Here the task was to find, among 14 crystals that contain ruthenium, a crystal with a Fermi velocity of 2.8 ×10⁵ m/s (tolerance 0.1 ×10⁵ m/s). We worked through them one by one with PBE calculations in VASP. From earlier calculations we already had the mean nearest-neighbour distance of each candidate, listed below.

```
candidate	mean nearest-neighbour distance (Å)
RuW2 (P-3m1)	2.70
FeRu2Si (Heusler)	2.56
Ti2NiRu (P4/mmm)	2.63
Al2FeRu (P4/mmm)	2.54
TaRu3 (Cu3Au type)	2.76
CoNiRu2 (P3m1)	2.53
Ru2SiGe (Heusler)	2.59
CoRu (Cmmm)	2.55
AlRu2W (Heusler)	2.65
Co2RuSi (Heusler)	2.50
CuRu3 (P4/mmm)	2.66
Fe2NiRu (P4/mmm)	2.51
Ag2AuRu (Pmm2)	2.73
AlCu2Ru (F-43m)	2.56
```

We relied on a trend from earlier results for crystals that contain ruthenium: a larger mean nearest-neighbour distance mostly came with a higher Fermi velocity. The search began with RuW2, at 4.0 ×10⁵ m/s. The value was too high. Next came Ti2NiRu, a crystal with a smaller mean nearest-neighbour distance (2.63 Å), and it gave 2.9 ×10⁵ m/s. This was the crystal we wanted, so we stopped there.